We wish to determine the biaxial strain in the (0001) plane for which GaAlN2 (P3m1) has a density of 4.776 g/cm³, allowing a tolerance of 0.007 g/cm³. Each trial is a calculation with PBEsol, carried out in VASP. The search is restricted to the settings at which runs can be performed, namely -1, -0.5, 0, +0.5 and +1 %.

The first run, at −1 %, gives 4.812 g/cm³. We know from physics that stretching a crystal usually lowers its density. With the present value too high, the appropriate next setting is 0 %, and the calculation there gives 4.741 g/cm³. A straight line through the last two runs reaches the target at about −0.49 %. The nearest available setting is −0.5 %, which gives 4.775 g/cm³. This value is close enough to 4.776 g/cm³, and the search is complete after three runs.

All of the runs described so far are summarised below in the order of their execution.

<table>
<tr><th>strain (%)</th><th>density (g/cm³)</th></tr>
<tr><td>−1</td><td>4.812</td></tr>
<tr><td>0</td><td>4.741</td></tr>
<tr><td>−0.5</td><td>4.775</td></tr>
</table>